Which of 15 crystals of three elements has an effective hole mass of 0.790 mₑ, to within 0.050 mₑ? We calculate the effective hole mass for one candidate at a time, using r2SCAN in VASP. Before we begin, it helps to look at the minimum direct gap of each candidate, known from earlier calculations.

```
candidate                   minimum direct gap (eV)
Ba2HfSe4 (I4/mmm)                             1.031
K3SbCl6 (Fm-3m)                               3.683
Cd3Se2S (R3)                                  1.188
In2BP3 (I-4m2)                                0.570
ScIn3N4 (Cm)                                  1.051
LiInTe2 (I-42d)                               1.919
YCO (C2/m)                                    3.519
Al2SbP (R3m)                                  0.842
Al4InSb5 (Cm)                                 1.524
Mg5HgS6 (P3m1)                                1.795
CsGeCl3 (cubic perovskite)                    0.986
SiPb2O4 (I4/mmm)                              2.531
SrGe6N8 (Imm2)                                3.706
VFeP (half-Heusler)                           1.271
Sr2CaO3 (P-3m1)                               3.996
```

Earlier results for crystals of three elements show that those with a larger minimum direct gap mostly have a larger effective hole mass. We use this to guide our choice.

Our first calculation is for In2BP3, and it gives 0.194 mₑ. The result is below the target, so the next candidate should have a larger minimum direct gap. We choose Mg5HgS6, with 1.795 eV, and get 0.548 mₑ. A linear estimate from the last two results suggests a minimum direct gap of about 2.632 eV. Among those left, SiPb2O4 is nearest at 2.531 eV. Its result is 0.817 mₑ. That is close enough to the target of 0.790 mₑ, so the search ends with this crystal.